For IrO2 (rutile), the biaxial strain in the (001) plane is varied until the basal-plane phonon-limited resistivity at 300 K comes to 8.12 μΩ cm within 0.06 μΩ cm. Runs use the unnamed code with PBEsol. The available settings are 0, +0.8, +1.6 and +2.4 %. Runs at other settings are not possible.

The first run, at 0 %, gives 6.95 μΩ cm. Result of the first run, at the edge of the range: too low. The search therefore moves to the only side left and runs +1.6 %, obtaining 7.69 μΩ cm. A straight line through the last two runs reaches the target at about +2.53 %. The nearest available setting, +2.4 %, gives 8.14 μΩ cm. The tolerance is met, which completes the search after three runs.

The table below lists all runs described above, in the order in which they were made.

```
strain (%)	basal-plane phonon-limited resistivity at 300 K (μΩ cm)
0	6.95
1.6	7.69
2.4	8.14
```